Search among crystals that contain tin for a target volume per atom

Among 10 crystals that contain tin, the search looks for a volume per atom of 24.893 Å³, allowing 0.500 Å³. Each candidate is calculated separately with SevenNet-l3i5 in SevenNet.

Known beforehand for all candidates is the mean atomic mass, given here:

\begin{tabular}{lr}
\hline
candidate & mean atomic mass (u) \\
\hline
CuAuSn8 (C222) & 121.02 \\
AuSn4 (Ccce) & 134.36 \\
PtSn4 (Ccce) & 133.98 \\
SnAsO3 (Fm-3m) & 48.33 \\
Ca3SnN (Pm-3m) & 50.59 \\
Si6GeSnO16 (C2/m) & 25.66 \\
Ag2PdSn (Heusler) & 110.22 \\
BaSrHfSnO6 (P4/n) & 61.81 \\
La2CuSnO6 (R-3) & 55.61 \\
V12Al3Sn (Fm-3) & 50.68 \\
\hline
\end{tabular}

Earlier results for crystals that contain tin show that those with a higher mean atomic mass mostly have a larger volume per atom. This guides the choice of candidates.

The first candidate is Ca3SnN. Its volume per atom comes out as 23.555 Å³.

This is too low, so the next candidate has a higher mean atomic mass: BaSrHfSnO6, with 61.81 u. It gives 14.325 Å³.

The result for BaSrHfSnO6 moved away from the target, against the rule of thumb. The mean atomic mass alone does not decide the outcome. The search continues. Since the value is below the target, the search moves to a higher mean atomic mass. PtSn4, at 133.98 u, yields 24.752 Å³.

The target is met by PtSn4, at 24.752 Å³, after three runs.